### Finding the biaxial strain in the (11-20) plane that gave Hf3Mo3C2N4 (P3m1) a set volume per atom

Calculations with LDA in VASP were used to find the biaxial strain in the (11-20) plane that brought the volume per atom of Hf3Mo3C2N4 (P3m1) to 10.795 Å³, within 0.020 Å³. We could run the calculations at -0.75, 0, +0.75 and +1.5 %, and at no other settings.

First run at +0.75 %: 10.889 Å³. The value so far was too high. Since stretching a crystal usually gives it more volume, the next run used 0 %, on the side this pointed to, and gave 10.785 Å³. The search ended here, since the result was inside the tolerance. Total: two runs.